## Search for the biaxial strain in the (001) plane that gives ZrNiSn (half-Heusler) the wanted volume per atom

Calculations with PBEsol (GPAW 26.7.0) were used to establish which biaxial strain in the (001) plane brings the volume per atom of ZrNiSn (half-Heusler) to 18.98 Å³, with a tolerance of 0.06 Å³. Runs are restricted to -2, -1, 0, +1 and +2 %.

Starting at −2 %, the calculation yields 18.06 Å³.

Because stretching a crystal usually gives it more volume, a result that is too low points to −1 % as the next setting. That run gives 18.32 Å³.

A linear estimate from the last two points puts the target near +1.5 %, so the next run is at +2 %, the closest available setting. It yields 19.13 Å³.

From a straight line through the two most recent results, the target should be met at roughly +1.4 %. At +1 %, the nearest available setting, the result is 18.85 Å³.

For the neighbouring settings +1 % and +2 %, the results lie on either side of 18.98 Å³, yet neither is close enough. The search therefore ends without a match. The nearest result, 18.85 Å³, belongs to +1 %, and a linear estimate puts the target at about +1.5 %.